# A crystal with a chosen surface energy among films that contain cadmium

Which of 9 films that contain cadmium has a surface energy of 0.46 J/m², within 0.03 J/m²? Runs with r2SCAN in VASP test one candidate at a time. Table: mean nearest-neighbour distance for each candidate, from earlier calculations.

| candidate | crystal structure | film | mean nearest-neighbour distance (Å) |
|---|---|---|---|
| CdTiO3(10-11) | R-3 | 13.0 Å | 1.929 |
| CdHg2Te3(11-20) | P3m1 | 9.2 Å | 2.778 |
| CdSb2(100) | Pna2_1 | 17.0 Å | 2.807 |
| CdZnS2(11-20) | R3m | 11.8 Å | 2.354 |
| CdPb2S3(100) | Immm | 4.0 Å | 2.569 |
| Cd3SeS2(010) | Imm2 | 12.6 Å | 2.524 |
| MgCdS2(11-20) | P3m1 | 8.2 Å | 2.420 |
| MgCd3O4(010) | Amm2 | 8.6 Å | 2.031 |
| V2CdO6(010) | C2/m | 5.4 Å | 1.744 |

Among films that contain cadmium, a larger mean nearest-neighbour distance mostly goes with a lower surface energy, according to earlier results. We use this to choose the next candidate.

CdHg2Te3(11-20) is calculated first. The surface energy is 0.18 J/m². Below the target. Next candidate: MgCdS2(11-20), with a smaller mean nearest-neighbour distance of 2.420 Å. Result: 0.52 J/m². A straight line through the last two results puts the target at a mean nearest-neighbour distance of about 2.483 Å. Of the candidates left, Cd3SeS2(010) comes nearest with 2.524 Å, and it gives 0.45 J/m². This crystal meets the target. The search is complete.